The target is a minimum optical phonon frequency of 36 cm⁻¹ for HfSnSe3S (P3m1), within 1 cm⁻¹. The corresponding pressure is located by a sequence of PBE+D3(BJ) calculations in VASP. Only the settings 0, 1.5, 3 and 4.5 GPa are accessible to the calculations.

The initial run is made at 0 GPa and yields 25 cm⁻¹. The search began at an extreme of the available settings. The value obtained there was too low, which leaves only settings on one side. Of these, 3 GPa is taken next and gives 33 cm⁻¹. A linear estimate from the last two runs gives about 4.1 GPa. Since 4.5 GPa is the nearest available setting, it is used next, yielding 37 cm⁻¹. This value meets the target of 36 cm⁻¹ within the tolerance, and no further run is needed.